The question is which biaxial strain in the (0001) plane gives HfSiC2 (R3m) a minimum direct gap of 1.17 eV, with a tolerance of 0.01 eV. PBEsol calculations in FLEUR MaX-R8.1 settle it. Before these calculations, all structures had been relaxed with r2SCAN. The choice is limited to -2.4, -1.2, 0, +1.2 and +2.4 %, since calculations are possible at these settings and at no others.

The search begins at 0 %, with a result of 1.22 eV.

That is too high, and one run does not show which way to go, so a second run follows at −2.4 %. It gives 1.13 eV.

A linear estimate puts the target at roughly −1.3 %, so the next run is at −1.2 %, the closest setting. It gives 1.17 eV.

Since the result is within the tolerance, the search ends.

Each run mentioned above appears in the table below, listed in the order it was made.

| strain (%) | minimum direct gap (eV) |
|---|---|
| 0 | 1.22 |
| −2.4 | 1.13 |
| −1.2 | 1.17 |